The task is to find a crystal with a Fermi velocity of 2.97 ×10⁵ m/s, within 0.05 ×10⁵ m/s, among 9 crystals that contain iron. Calculations run one by one with vdW-DF-C09 in SIESTA.

For each candidate, the mean nearest-neighbour distance is already known from earlier calculations. The values are:

| candidate | structure | mean nearest-neighbour distance (Å) |
|---|---|---|
| FePt | R-3m | 2.6657 |
| FeNiPd2 | P2/m | 2.6078 |
| Fe3Co | P4/mmm | 2.4338 |
| Fe3Si | Cu3Au type | 2.5045 |
| Fe2Ni | antifluorite | 2.3388 |
| FeCoNiPt | Pmm2 | 2.4929 |
| Fe2GeP | P-6m2 | 2.2958 |
| FeNi3 | Cu3Au type | 2.4693 |
| Fe2CoRh | P4/mmm | 2.4725 |

For crystals that contain iron, earlier results link mean nearest-neighbour distance and Fermi velocity. A larger mean nearest-neighbour distance mostly means a higher Fermi velocity. The next candidate is chosen on that basis.

1. First: Fe3Si. Result: 2.19 ×10⁵ m/s.
2. The result is below the target. FePt has a larger mean nearest-neighbour distance (2.6657 Å) and is tried next. It gives 4.29 ×10⁵ m/s.
3. Linear estimate from the last two results: mean nearest-neighbour distance of about 2.5644 Å. Nearest remaining candidate: FeNiPd2, 2.6078 Å. Result: 2.98 ×10⁵ m/s.

This is the crystal the search was for. The search ends.